The question is which of 14 crystals of four elements reaches a shear modulus of 131 GPa within 5 GPa. Calculations with LDA in the unnamed code address one candidate at a time. Previously calculated formation energies of the candidates are as follows.

```
candidate           formation energy (eV/atom)
SrSn2PbO6 (P4/mmm)                     -2.0901
ZnCd3Te3Se (R3m)                       -0.4023
YScAl2O6 (R3)                          -3.5483
SiGe3N4O2 (P1)                         -1.0963
CaTi2PbO6 (P4/mmm)                     -3.0439
Hg6TeSe3S2 (P3m1)                      -0.1836
ZrSiGe2O8 (Cmm2)                       -2.6030
Mg2HgSeS2 (Cm)                         -1.0153
Zn4TeSe2S (I-42m)                      -0.6378
BaSrHf2O6 (Fm-3m)                      -3.6814
CoNi2RuSi8 (P2/m)                      -0.4971
TiTaNbC3 (P3m1)                        -0.7782
Cs2GeI5Br (I4mm)                       -1.2124
Ca2WMoO8 (I-4)                         -2.9096
```

Guide for the choice: in earlier results on crystals of four elements, those with a higher formation energy mostly had a lower shear modulus.

First candidate: SiGe3N4O2. Its shear modulus is 69 GPa. The value is too low. ZrSiGe2O8, with a lower formation energy of -2.6030 eV/atom, comes next and gives 132 GPa. With a target of 131 GPa, this crystal meets the criterion, and no further crystals are needed.